This entry tracks a search for the pressure that brings the minimum direct gap of Zn3HgS4 (Pm) to 1.490 eV, within 0.010 eV, using PBE+D3 calculations in SIESTA. Calculations are available only at the following settings: 0, 1.5, 3, 4.5 and 6 GPa.

A first calculation at 0 GPa yields 1.314 eV. The first run sat at one end of the available settings and its value came out too low. That leaves only the settings on one side, so the next run uses 1.5 GPa, which gives 1.373 eV. A straight line through the last two runs reaches the target at about 4.5 GPa. The nearest available setting is 4.5 GPa, which gives 1.494 eV. That meets the target within the tolerance, which ends the search after three runs.